A search among crystals of space group Pmm2 that contain oxygen for a given band gap

We look among 9 crystals of space group Pmm2 that contain oxygen for one with a band gap of 2.66 eV, within 0.10 eV. The band gap is calculated for one candidate at a time, with PBE in VASP 6.6.1.

Earlier calculations give the formation energy of each candidate:

| candidate | formation energy (eV/atom) |
|---|---|
| LiNbSO | -1.51 |
| SrZrTiPbO6 | -2.82 |
| Mg3Zn2Cd3O8 | -1.67 |
| ZrHfTiSiO8 | -3.06 |
| LiAgSiO3 | -1.84 |
| HfTiSn2O6 | -2.40 |
| Mg2ScTaO6 | -2.70 |
| ScCuSO | -1.66 |
| SrZr2PbO6 | -2.89 |

This trend holds for crystals of space group Pmm2 that contain oxygen in earlier results: a higher formation energy mostly means a smaller band gap. It guides the next choice.

For HfTiSn2O6, the first candidate, the band gap is 1.59 eV. Below the target, the search moves to a lower formation energy and takes ZrHfTiSiO8 (-3.06 eV/atom). This gives 2.96 eV. The last two results suggest, by a linear estimate, a formation energy of about -2.92 eV/atom. SrZr2PbO6 is closest among those left, at -2.89 eV/atom. It yields 3.33 eV. The result for SrZr2PbO6 moved away from the target, against the rule of thumb. So formation energy is not all that counts. The search goes on. Since the value is too high, we try Mg2ScTaO6. Its formation energy of -2.70 eV/atom is higher. The result is 2.60 eV. Mg2ScTaO6 yields 2.60 eV, which meets the target. The search ends here.